Here is how I searched 14 indium vacancies for a defect formation energy of 1.9 eV, within 0.3 eV. The runs used SevenNet-0 in SevenNet 0.13.0, one candidate at a time. Below is what earlier calculations give for the outward shift of the neighbours of each candidate.

| candidate | crystal structure | defect | mean outward shift of neighbours (Å) |
|---|---|---|---|
| GaIn3N4 | P-43m | In vacancy, cell of 31 atoms | 0.15 |
| Ca2In8Ag | P4/mmm | In vacancy (site 1 of 3), cell of 32 atoms | -0.02 |
| GaIn3O6 | R3 | In vacancy (site 1 of 3), cell of 39 atoms | 0.18 |
| In3Sb2As | P3m1 | In vacancy (next to 3 As and 1 Sb), cell of 23 atoms | -0.19 |
| ScInN2 | R-3m | In vacancy, cell of 31 atoms | 0.12 |
| AlIn4P5 | Cm | In vacancy (site 4 of 4), cell of 29 atoms | -0.37 |
| GaInCu2O4 | C2/m | In vacancy, cell of 31 atoms | 0.18 |
| ScIn3N4 | P4/mmm | In vacancy (site 2 of 2), −3% biaxial strain in the (001) plane, cell of 31 atoms | 0.09 |
| AlIn2Sb3 | P3m1 | In vacancy (site 1 of 4), cell of 35 atoms | -0.36 |
| In2Ni | antifluorite | In vacancy, cell of 23 atoms | 0.11 |
| Ga2In2AsP3 | Pmm2 | In vacancy (next to 2 As and 2 P), cell of 31 atoms | -0.41 |
| Sc2AlInO6 | R3 | In vacancy, cell of 39 atoms | 0.14 |
| Al2GaInO6 | R3 | In vacancy, cell of 39 atoms | 0.11 |
| InBP2 | R3m | In vacancy, cell of 27 atoms | -0.38 |

For indium vacancies, earlier results show a clear trend. A larger outward shift of the neighbours usually means a higher defect formation energy. So I picked candidates with that in mind. I started with the In vacancy in GaIn3N4, which gave 6.1 eV. Too high. Next was the In vacancy in In3Sb2As, with a smaller outward shift of the neighbours of -0.19 Å. The result was 1.8 eV. This one fits, so I stopped here.